For Pt2Si3Sn2C3 (P3m1) we ask which biaxial strain in the (11-20) plane gives a mean nearest-neighbour distance of 2.0841 Å within 0.0030 Å. The answer comes from a series of rVV10 calculations carried out in the unnamed code. Our choice is restricted to -2.4, -1.2, 0, +1.2 and +2.4 %, because these are the only settings at which a run can be done.

The starting run at 0 % comes out at 2.1013 Å.

At this point the value is too high. Recall that stretching a crystal usually moves its atoms apart. Following this, we move to -1.2 %, which gives 2.0858 Å. This matches the target of 2.0841 Å within the tolerance, so the search stops after two runs.